At which biaxial strain in the (001) plane does the volume per atom of LiScTeS (Pmm2) reach 21.48 Å³, within 0.03 Å³? This is answered with PBEsol calculations in VASP 6.6.1. Calculations can be carried out only at the following settings: -3, -2, -1 and 0 %.

Starting at 0 %, the result is 21.72 Å³.

Physically, stretching a crystal usually gives it more volume. The value so far being too high, the next run uses -1 % and produces 21.48 Å³. Here the result falls within the tolerance, which concludes the search.